The task is to pick from 11 crystals that contain tantalum the one whose elastic constant C13 is 81.90 GPa, to within 4.00 GPa. Each candidate in turn is calculated with r2SCAN, using GPAW. The table below shows the formation energy of each candidate, as found in earlier calculations.

| candidate | structure | formation energy (eV/atom) |
|---|---|---|
| HfTaC2 | P4/mmm | -0.951 |
| TaB2 | P6/mmm | -0.669 |
| ZrTaC2 | P4/mmm | -0.906 |
| TaAs | I4_1md | -0.642 |
| HfTaGe2 | P4/mmm | -0.299 |
| HfTaSi2 | P4/mmm | -0.317 |
| HfTaB2 | P4/mmm | -0.603 |
| TaP | WC type | -1.024 |
| TaNbSi2 | P4/mmm | -0.148 |
| TaP | I4_1md | -1.024 |
| TaSe4 | P4/mcc | -0.559 |

Among crystals that contain tantalum, those with a higher formation energy mostly have a lower elastic constant C13, according to earlier results. The search follows this. The first calculation, for HfTaGe2, gives an elastic constant C13 of 45.00 GPa. This lies below the target. We move to a lower formation energy and pick TaSe4 (-0.559 eV/atom). It gives 12.65 GPa. With TaSe4, the value moved away from the target. So the formation energy does not settle the result by itself. We keep searching. Since the value is too low, the next candidate has a lower formation energy. That is HfTaC2, with -0.951 eV/atom. Its result is 125.62 GPa. That is too high. So we take a crystal with a higher formation energy: TaB2, at -0.669 eV/atom. It gives 203.18 GPa. The rule of thumb failed for TaB2. Its result is further from the target, so formation energy is not the whole story. The search continues. We need to come down, so we choose HfTaB2, whose formation energy is higher, at -0.603 eV/atom. This gives 83.00 GPa. This is the crystal we looked for.